The search covers 14 crystals that contain potassium, with the goal of a minimum direct gap of 3.705 eV within 0.100 eV. One candidate at a time is calculated with PW91, run in SIESTA.

The formation energy of each candidate is already known from earlier calculations and is listed in the table below.

```
candidate          formation energy (eV/atom)
KBiTe2 (R-3m)                           -0.68
KAgBr2 (P-3m1)                          -1.18
KMgSb (P4/nmm)                          -0.66
KCaI3 (P4/mbm)                          -1.82
KSrI3 (P4/mbm)                          -1.88
KMgP (P4/nmm)                           -0.75
K3Sb (P6_3/mmc)                         -0.52
KBaI3 (P4/mbm)                          -1.90
Rb2K2Se3S3 (Cm)                         -0.92
KMgBi (P4/nmm)                          -0.55
KLaHf2O6 (P4/mmm)                       -3.37
KAgCl2 (P-3m1)                          -1.33
KMgAs (P4/nmm)                          -0.77
K4AgCl5 (Immm)                          -1.93
```

Previous work on crystals that contain potassium indicates that a higher formation energy usually accompanies a smaller minimum direct gap. This relation helps decide which candidate to try next.

The search starts with KMgBi. Its calculated minimum direct gap is 0.402 eV.

As the result falls short of the target, we turn to a crystal with a lower formation energy, namely K4AgCl5 (-1.93 eV/atom), which yields 3.009 eV.

Since the last result is too low, KLaHf2O6 is chosen next for its lower formation energy of -3.37 eV/atom. The calculation gives 3.637 eV.

This crystal meets the requirement, and the search is complete after three runs.